**Searching crystals that contain sulfur for a given band gap**

The aim is to find, among 11 crystals that contain sulfur, one with a band gap of 1.112 eV, within 0.100 eV. Candidates are calculated one by one with MVS in VASP 6.6.1. Before these calculations, each structure was relaxed with HSE06.

The mean atomic mass of each candidate is already known:

```
candidate	mean atomic mass (u)
Ag2HgSiTe3S (Cm)	107
GaInCu2S4 (I-4)	55
Be8S7O (Imm2)	20
GaCdCuS3 (Cm)	57
Cu2HgGeS4 (I-42m)	66
BeS (P4_2/mnm)	21
CuInS2 (I-42d)	61
ZnGa2CdCu2S6 (P1)	53
AlCuS2 (I-42d)	39
Cu4Se3C4SN4 (R3m)	39
Zn2SeS (P-4m2)	60
```

Earlier results for crystals that contain sulfur show that those with a higher mean atomic mass mostly have a smaller band gap. This guides the choice of candidate.

The search starts with CuInS2, which gives 0.896 eV. Below the target. GaCdCuS3 has a lower mean atomic mass, 57 u, and gives 1.104 eV. That matches 1.112 eV within the tolerance. The search stops after two runs.